For Cd3HgTe4 (Cm) I wanted the biaxial strain in the (010) plane at which the mean nearest-neighbour distance reaches 2.786 Å, within 0.001 Å. I searched for it with Stillinger-Weber calculations in LAMMPS. The available settings are -1.5, -1, -0.5 and 0 %. No runs are possible between or beyond these values.

The first run, at 0 %, gave 2.801 Å.

The current value is too high. Stretching a crystal usually moves its atoms apart, so I chose -1 % as the next setting. It gave 2.786 Å.

Since this lies within the tolerance, no further runs were needed. The search took two runs in total.